# On the biaxial strain in the (0001) plane at which GaAlN2 (P3m1) attains a set volume per atom

Target: a volume per atom of 11.05 Å³ for GaAlN2 (P3m1), within 0.02 Å³, reached by adjusting the biaxial strain in the (0001) plane. Each run is a PET-MAD-S 1.6 calculation in UPET 0.3.1. No settings other than -1, 0, +1 and +2 % are available for runs.

First, −1 % is tried, giving 10.73 Å³. So far the result is too low. It is known that stretching a crystal usually gives it more volume. The next setting was therefore +1 %, which gave 11.06 Å³. This is within the tolerance of the target, and the search ends. By interpolation, the exact target of 11.05 Å³ corresponds to about +0.94 %.